The question addressed here is the pressure needed for the density of Rh3Pb2Se2 (R-3m) to reach 11.5 g/cm³ within 0.1 g/cm³. It is answered by PBEsol calculations run in VASP 6.6.1. Calculations are available only at 0, 2, 4 and 8 GPa.

A first calculation at 0 GPa yields 10.8 g/cm³. It is known that pressure raises the density. Given a result that is too low, the search continued with 4 GPa, which gave 11.2 g/cm³.

A linear estimate from the last two runs places the target near 7.0 GPa. The closest setting that can be used is 8 GPa, and it yields 11.5 g/cm³. With this result inside the tolerance, the search is complete.